Selecting from crystals of space group Fm-3m by band gap

Using PBE in CP2K 2026.2, candidates from 10 crystals of space group Fm-3m are calculated one after another until one has a band gap of 1.12 eV, within 0.20 eV. Structural relaxation used a different method, PBEsol.

Each candidate's mean atomic mass is known beforehand, as listed below.

| candidate | mean atomic mass (u) |
|---|---|
| Na2LiScF6 | 21.2 |
| ReWPb2O6 | 88.0 |
| LaLuAl2O6 | 46.4 |
| Ba2NiWO6 | 61.3 |
| RbW2O6 | 61.0 |
| Sr2NiWO6 | 51.4 |
| Rb2GaAuCl6 | 65.0 |
| Mg2ZrPbO6 | 44.3 |
| CaTi2GeO6 | 30.4 |
| KNa2ScF6 | 24.4 |

Among crystals of space group Fm-3m, a higher mean atomic mass has mostly gone with a smaller band gap in earlier results, and the choice follows this.

1. Rb2GaAuCl6 is run first and yields 0.00 eV.
2. Below the target. A lower mean atomic mass is tried with Sr2NiWO6 (51.4 u), which gives 1.42 eV.
3. A linear estimate gives a mean atomic mass of about 54.3 u. The closest remaining candidate is RbW2O6, at 61.0 u, with 0.00 eV.

Outcome: no match. The results and the search rule set a window for mean atomic mass from 51.4 u to 61.0 u. No untried candidate lies in the window. The closest result was 1.42 eV, for Sr2NiWO6.